# Searching crystals that contain gallium for a target band gap

We now ask which of 13 crystals that contain gallium has a band gap of 5.031 eV, within 0.200 eV, calculating the band gap for one candidate at a time with r2SCAN+D3(BJ) in GPAW 26.7.0. All crystal structures had first been relaxed with PBE, and the calculations were then carried out on those structures. The mean atomic mass of each candidate is known beforehand and is listed below.

```
candidate  structure  mean atomic mass (u)
K4LiGaF8        C2/m                 27.50
GaAl3As4       P-4m2                 56.29
Ga3Sb2P        I-4m2                 80.61
AlGa2As3       I-4m2                 65.20
Ga2AgAu      Heusler                111.07
Ga2O3           R-3c                 37.49
AlGa2InO6         R3                 37.72
Al2GaP2N       I-4m2                 33.27
CaGa5          F-43m                 64.78
GaInAsP         P3m1                 72.61
GaInP2          P3m1                 61.62
LiGaF4          R-3m                 25.44
Ga3SbAs2       I-4m2                 80.13
```

Our choice is guided by earlier results for crystals that contain gallium, in which a higher mean atomic mass mostly went along with a smaller band gap.

The first candidate is Ga2AgAu, and the calculation gives a band gap of 0.000 eV.

To raise the result, a candidate with a lower mean atomic mass is selected: AlGa2InO6 (37.72 u), giving 3.036 eV.

Since the value is too low, the search turns to a lower mean atomic mass, choosing LiGaF4 (25.44 u). It gives 4.968 eV.

With this result inside the tolerance, we have found the crystal we were looking for.